The question addressed was which of 9 crystals of three elements attains a longitudinal speed of sound of 6.0 km/s, within 0.1 km/s. The longitudinal speed of sound was calculated successively for single candidates, using PBEsol with the unnamed code. Values of mean nearest-neighbour distance from earlier calculations are collected below for all candidates.

\begin{tabular}{lr}
\hline
candidate & mean nearest-neighbour distance (Å) \\
\hline
CoNiCu (P3m1) & 2.44 \\
PtSnSe4 (Imma) & 2.54 \\
Hf4CN2 (I-4m2) & 2.22 \\
GaBP2 (P3m1) & 2.10 \\
SiGe4Sn3 (P-43m) & 2.52 \\
MnNiF6 (R-3) & 1.84 \\
Ce3ZrO8 (Pm-3m) & 2.26 \\
Y2Ge2O7 (C2/m) & 1.84 \\
InAgAu2 (I-4m2) & 2.89 \\
\hline
\end{tabular}

Since, for crystals of three elements, a larger mean nearest-neighbour distance has mostly been accompanied by a lower longitudinal speed of sound in earlier results, candidates are chosen with this in view.

For Ce3ZrO8, calculated first, the result was 6.7 km/s.

The value exceeds the target. Accordingly, SiGe4Sn3, whose mean nearest-neighbour distance is larger at 2.52 Å, was calculated next and yielded 4.5 km/s.

A linear estimate from the last two results placed the target at a mean nearest-neighbour distance of about 2.34 Å. The nearest candidate left was CoNiCu (2.44 Å), which gave 6.0 km/s.

This crystal is therefore the one that was sought, and the search is ended.